To find which of 11 point defects in crystals that contain gallium reaches a change in volume per atom of -1.5 %, to within 0.2 %, the candidates go through r2SCAN+D3(BJ) calculations in VASP 6.6.1 one at a time.

The table shows the distance to the site's neighbours for every candidate, taken from earlier calculations.

```
candidate    crystal structure                      defect  mean distance to neighbours (Å)
GaIn2AsP2                 P3m1  Pb-doped, cell of 36 atoms                             2.69
Ga2In2Te3S                P3m1                      25% Mg                             2.55
Ga2Tl2TeSe3                R3m                    16.7% Sb                             2.61
Ga2TeSe                 P6_3mc   S-doped, cell of 32 atoms                             2.41
GaIn3Se4                  P3m1                     6.25% I                             2.96
Ga2In2Se3S                P3m1  Zn-doped, cell of 32 atoms                             2.42
Ga3InTe2Se2               P3m1   P-doped, cell of 32 atoms                             2.37
GaIn3TeSe3                P3m1   I-doped, cell of 32 atoms                             2.86
GaIn2SeS3                 P3m1  Cd-doped, cell of 28 atoms                             2.70
GaSe                  P6_3/mmc   C-doped, cell of 32 atoms                             2.12
GaIn5As3N3                P31m  Sb-doped, cell of 36 atoms                             2.67
```

The search is guided by earlier results for point defects in crystals that contain gallium, in which a larger distance to the site's neighbours usually came with a larger change in volume per atom.

First up is C-doped GaSe, which gives -2.3 %. That is too low, so the next candidate should have a larger distance to the site's neighbours: P-doped Ga3InTe2Se2, at 2.37 Å. It gives -1.6 %. The value lies within the tolerance, which makes this crystal the answer to the search.